**Search among crystals of space group P4/nmm for a crystal with a prescribed band gap on the k-point mesh**

The aim was to identify, among 15 crystals of space group P4/nmm, a crystal whose band gap on the k-point mesh equals 3.06 eV to within 0.10 eV. Calculations at the PBE+U level were run with VASP for one candidate at a time. A gap below 0.1 eV counts as zero. For each candidate, the formation energy was determined in earlier calculations. These values are listed in the following table.

<table>
<tr><th>candidate</th><th>formation energy (eV/atom)</th></tr>
<tr><td>EuNi2Bi2</td><td>-0.297</td></tr>
<tr><td>Li2CoOF2</td><td>-2.493</td></tr>
<tr><td>Li2VSiO5</td><td>-2.775</td></tr>
<tr><td>LaMgCrO4</td><td>-3.118</td></tr>
<tr><td>LiTmMnO4</td><td>-2.616</td></tr>
<tr><td>GdOs2As2</td><td>-0.352</td></tr>
<tr><td>CsRbFe2F8</td><td>-2.857</td></tr>
<tr><td>NaLaMnO4</td><td>-2.583</td></tr>
<tr><td>CrCu2GeO5</td><td>-1.506</td></tr>
<tr><td>EuPdRhGe2</td><td>-0.729</td></tr>
<tr><td>MnCu2SiO5</td><td>-1.828</td></tr>
<tr><td>CsKV2F8</td><td>-3.229</td></tr>
<tr><td>MnAg2GeO5</td><td>-1.284</td></tr>
<tr><td>CsKCo2F8</td><td>-2.558</td></tr>
<tr><td>Sr2FeO3F</td><td>-2.911</td></tr>
</table>

The selection is guided by earlier results for crystals of space group P4/nmm, in which a higher formation energy mostly went with a smaller band gap on the k-point mesh.

The calculations began with CsKCo2F8, whose band gap on the k-point mesh came out as 2.29 eV. The value falls short of the target. Accordingly, LaMgCrO4, whose formation energy is lower at -3.118 eV/atom, was calculated next and yielded 3.02 eV. The target of 3.06 eV is thus met within the tolerance, and the search is concluded after two runs.